# Finding the biaxial strain in the (111) plane that gives AlAs (zinc blende) a chosen mean nearest-neighbour distance

We look for the biaxial strain in the (111) plane at which the mean nearest-neighbour distance of AlAs (zinc blende) reaches 2.4851 Å, within 0.0004 Å, using PBE in GPAW. Any run has to use one of -1, 0, +1 and +2 %.

A first run at 0 % returns 2.4837 Å. Next comes +1 %, chosen because stretching a crystal usually moves its atoms apart and the value so far is too low. This run gives 2.4852 Å. Since this falls within the tolerance, no further run is needed. Exactly 2.4851 Å should lie near +0.93 %, by interpolation between the runs.